At which share of Mo replaced by Ta does the lattice parameter a of Ti2Mo5 (Fmmm) reach 3.158 Å, within 0.001 Å? Calculations with EAM in LAMMPS answer this. Calculations can be run at 0, 5, 10 and 20 % and at no other settings.

The first run, at 0 %, gives 3.154 Å. The value from the first run, made at an end of the range, is too low. The settings left all lie on one side. The next run uses 10 % and yields 3.163 Å. Drawing a straight line through the last two runs puts the target at about 4.4 %. The run at 5 %, nearest to it, gives 3.158 Å. The tolerance is met, which completes the search after three runs.

All runs from the steps above are collected here in the order of execution.

| share replaced (%) | a (Å) |
|---|---|
| 0 | 3.154 |
| 10 | 3.163 |
| 5 | 3.158 |